Calculations with PBEsol in VASP serve to find the pressure that brings the minimum direct gap of Sr2HfTiO6 (P4/mmm) to 2.632 eV, to within 0.008 eV. Calculations are available only at 0, 4, 8 and 12 GPa, so the answer must be chosen from these settings.

At 0 GPa, the starting point, the result is 2.517 eV.

The opening run, at the outermost setting, returned a value that is too low. The remaining candidates all lie on one side of it, so 8 GPa follows, with a result of 2.616 eV.

A further step in the same direction, to 12 GPa, gives 2.658 eV, the last one having fallen short of the target.

The target of 2.632 eV falls between the results for the neighbouring settings 8 GPa and 12 GPa, yet both miss it by more than the tolerance. The nearest result is 2.616 eV for 8 GPa. Linear interpolation places the target at about 9.5 GPa.